# Which biaxial strain in the (0001) plane brings MgZn3Te2Se2 (P3m1) to the target volume per atom?

Using PBEsol in GPAW, we look for the biaxial strain in the (0001) plane at which MgZn3Te2Se2 (P3m1) has a volume per atom of 26.41 Å³, give or take 0.04 Å³. Calculations are only available at the following settings: 0, +0.8, +1.6 and +2.4 %.

We start at 0 %, which gives 26.14 Å³. So far the result is too low. We know that stretching a crystal usually gives it more volume, and that points the search toward +0.8 %. The run with +0.8 % gave 26.43 Å³. That is inside the tolerance for a target of 26.41 Å³, so we stop after two runs. To hit 26.41 Å³ exactly, interpolation between the runs points to about +0.745 %.